# Search over share of V replaced by Ti for a target lattice parameter a in V (bcc)

The following runs, performed with PBEsol in the unnamed plane-wave code, seek the share of V replaced by Ti that brings the lattice parameter a of V (bcc) to 2.9738 Å, with a tolerance of 0.0010 Å. Calculations are available only at the following settings: 0, 3.12, 6.25 and 12.5 %.

A first calculation at 3.12 % returns 2.9658 Å. Being too low, this value calls for a second run, since the direction cannot be inferred from one point. At 12.5 % the result is 2.9881 Å. Linear estimation from the two latest results suggests a setting of about 6.5 %. The nearest one available, 6.25 %, returns 2.9740 Å. This value meets the target of 2.9738 Å within the tolerance, which concludes the search.